Search over biaxial strain in the (10-10) plane for a wanted minimum direct gap of SiO2 (P6_222)

What biaxial strain in the (10-10) plane brings the minimum direct gap of SiO2 (P6_222) to 7.44 eV, within 0.02 eV? This was settled by calculations with HSE06@PBE, using GPAW. Structural relaxation had been carried out beforehand with PBEsol. No runs can be made at settings other than -2.4, -1.2, 0, +1.2 and +2.4 %.

A value of 7.63 eV was obtained from the first run, at −2.4 %.

Since the first run already used an extreme setting and its value came out too high, the search could only continue in one direction. The next run was made at −1.2 %, which gave 7.60 eV.

The step brought the value closer, but not close enough, so +1.2 % was tried next, further in the same direction. It gave 7.45 eV.

With this result the target of 7.44 eV is reached within the tolerance, and the search was ended after three runs.